### Finding the biaxial strain in the (001) plane for a target volume per atom in Ga2In2SbAs3 (Pm)

Target: a volume per atom of 26.9 Å³ ± 0.1 Å³ for Ga2In2SbAs3 (Pm), by adjusting the biaxial strain in the (001) plane. Calculations: PET-MAD-S 1.6, UPET 0.3.1. Runs are only possible at the settings 0, +1, +2 and +3 %.

A first run at +2 % yields 27.7 Å³. The value so far is too high. Since stretching a crystal usually gives it more volume, the next setting is +1 %, which gives 27.3 Å³. A linear estimate from the last two points puts the target near 0.0 %. We run at 0 %, the closest setting, and get 26.9 Å³. That is close enough to the target of 26.9 Å³, and no further runs are needed.